**Share of Ge replaced by Zr needed to reach a target volume per atom for SiGeO4 (P2)**

Sought here is the share of Ge replaced by Zr that gives SiGeO4 (P2) a volume per atom of 12.970 Å³ within 0.200 Å³. The values come from r2SCAN in the unnamed code. Runs are possible only at 0, 33.3, 66.7 and 100 %.

Starting at 100 % yields 16.836 Å³.

Starting from an extreme setting gave a value that was too high. That leaves settings on one side only, and 66.7 % comes next, with a result of 14.922 Å³.

From the last two results, a straight line suggests roughly 33 %. The nearest choice is 33.3 %, which gives 13.982 Å³.

Right direction, but short of the target. Going on to 0 % gives 13.067 Å³.

This falls within the tolerance, so the search for 12.970 Å³ ends with four runs.